A crystal with a maximum zone-centre phonon frequency without LO shift of 692.14 cm⁻¹, within a tolerance of 20.00 cm⁻¹, is sought among 16 crystals of two elements. Calculations are performed one crystal at a time, with PET-OMAD-S in UPET. The volume per atom of each candidate is known from earlier calculations and is listed below.

```
candidate           volume per atom (Å³)
LiZn (Fd-3m)                        13.9
SiGe7 (P3m1)                        22.4
Al3Ag (R-3m)                        16.2
CaC2 (I4/mmm)                       15.4
PbBr2 (Pnma)                        30.0
HfSe2 (P2_1/c)                      22.1
SiPb2 (fluorite)                    28.4
YAl3 (Cu3Au type)                   18.9
CuSn (NiAs type)                    18.2
SrF2 (fluorite)                     15.9
AlF3 (R-3c)                         11.2
Ta2P3 (Pnma)                        15.5
ScSe (rock salt)                    19.6
Si3Ge11 (R3m)                       22.1
CdAg3 (Cu3Au type)                  17.3
ZnPt3 (Cu3Au type)                  14.5
```

Among crystals of two elements, a larger volume per atom has mostly been found together with a lower maximum zone-centre phonon frequency without LO shift in earlier results, and the search is guided accordingly.

Starting with Al3Ag, a value of 326.40 cm⁻¹ was obtained. As the last result is too low, AlF3, with a smaller volume per atom (11.2 Å³), was calculated next and gave 686.35 cm⁻¹. The target of 692.14 cm⁻¹ is thereby met within the tolerance, and this crystal is identified as the one sought.